r2SCAN+D3(BJ)-ATM calculations in the unnamed code are used to find the biaxial strain in the (001) plane at which SrCl2 (fluorite) has a strain normal to the plane of −0.728 %, to within 0.100 %. Only the settings -2, -1, +1 and +2 % are open for runs.

The first run, at −2 %, gives 1.150 %. The last result is too high, and a crystal that is stretched in a plane usually gets thinner across it. The next run therefore uses +1 % and gives −0.515 %. Continuing in the same direction to +2 % gives −0.994 %. The search ends without a match. +1 % and +2 % are neighbours among the available settings, and their results bracket −0.728 % without either falling within the tolerance. Closest is +1 %, with −0.515 %. Linear interpolation puts the target at about +1.4 %.